Using Quantum ESPRESSO with PBE, we calculate the formation energy of 9 crystals of space group Pnma one at a time until one comes within 0.06 eV/atom of -2.10 eV/atom.

For guidance, the table below gives the known mean atomic mass of every candidate.

\begin{tabular}{lr}
\hline
candidate & mean atomic mass (u) \\
\hline
LaTeCl & 100.65 \\
BaCO3 & 39.47 \\
SrCO3 & 29.53 \\
WPb2O5 & 84.78 \\
CaSO3 & 24.03 \\
TaTlS3 & 96.30 \\
MnIrSi & 91.75 \\
MgCO3 & 16.86 \\
CaCO3 & 20.02 \\
\hline
\end{tabular}

Earlier work on crystals of space group Pnma suggests a helpful rule for them: where the mean atomic mass is higher, the formation energy is mostly higher as well. This guides the choice.

1. Our first calculation, for LaTeCl, yields -1.99 eV/atom.
2. Too high, so a lower mean atomic mass is called for. The next choice is TaTlS3, at 96.30 u, and it yields -0.81 eV/atom.
3. Here the trend fails: TaTlS3 lands further from the target, so factors other than the mean atomic mass must play a part. The search goes on. With the result above the target, we try CaSO3, whose mean atomic mass of 24.03 u is lower. Its result is -2.11 eV/atom.

So this crystal is the one sought, found in three runs.